# Thickness of a film with (110) faces as a control parameter for the work function of TiRu (CsCl type)

Calculations at the r2SCAN+rVV10 level with VASP were used to find the thickness of a film with (110) faces for which the work function of TiRu (CsCl type) equals 4.710 eV to within 0.006 eV. All calculations were performed on geometries previously relaxed with PBE. Only the settings 6.5, 8.7, 10.9 and 13.1 Å could be sampled in the calculations.

The search was started at 10.9 Å, where 4.656 eV was found. The first result is below the target, so a second point at 6.5 Å was calculated to find the direction of change. A value of 4.727 eV was obtained.

The runs at 6.5 Å and 10.9 Å lie on either side of the target. An intermediate setting, 8.7 Å, was therefore used, and 4.711 eV was obtained. This is within the tolerance, and the search was therefore ended.